### Finding the thickness of a film with (001) faces that gives CaSe (rock salt) a chosen minimum direct gap

The task: find the thickness of a film with (001) faces at which the minimum direct gap of CaSe (rock salt) comes to 2.305 eV, within 0.006 eV. The runs use PBE in GPAW 26.7.0. Each run must use one of the listed settings. These are 8.9, 11.9, 14.9 and 17.9 Å.

Run one is at 11.9 Å. It yields 2.255 eV. Below target. To learn which way to move, a second run is made at 17.9 Å. It gives 2.189 eV. This step made things worse. A run on the other side, at 8.9 Å, gives 2.302 eV. Close enough. The target of 2.305 eV is reached, and the search ends after three runs.